Search over strain along [0001] under uniaxial stress for a prescribed volume per atom of Pt6Si2Ge (P-6)

This section describes a search for the strain along [0001] under uniaxial stress at which the calculated volume per atom of Pt6Si2Ge (P-6) equals 14.695 Å³ within 0.006 Å³. All runs used PBEsol as implemented in VASP. Runs are available at -2, -1, 0, +1 and +2 % and at no other settings.

The initial setting of 0 % results in 14.630 Å³. The value obtained so far is too low. Since stretching a crystal usually gives it more volume, the next run was made at +1 %, which gives 14.663 Å³.

The last two values, joined by a straight line, point to about +2.0 %. Since +2 % is the closest available setting, it was used next and gives 14.696 Å³. This lies within the tolerance, and the search ends here.

A full record of the runs, in the order in which they were made, is given below.

```
strain (%)  volume per atom (Å³)
0                         14.630
1                         14.663
2                         14.696
```